Adjusting the share of P replaced by Sb to set the transverse speed of sound of ZnGeP2 (I-42d)

Let us ask at what share of P replaced by Sb the transverse speed of sound of ZnGeP2 (I-42d) equals 2.397 km/s, allowing a tolerance of 0.060 km/s. The answer comes from calculations with r2SCAN, made in the unnamed plane-wave code. We are restricted to the settings 0, 25, 50, 75 and 100 %, since these are the only ones for which calculations can be run.

A first calculation at 50 % yields 2.816 km/s. This is too high, and a single run does not tell us in which direction to move, so a second run is made at 75 %. It gives 2.594 km/s. By a linear estimate from the two latest runs the target lies at about 97 %, so the next run is made at 100 %, the nearest setting available. It gives 2.399 km/s. The result meets the target of 2.397 km/s within the tolerance, which ends the search after three runs.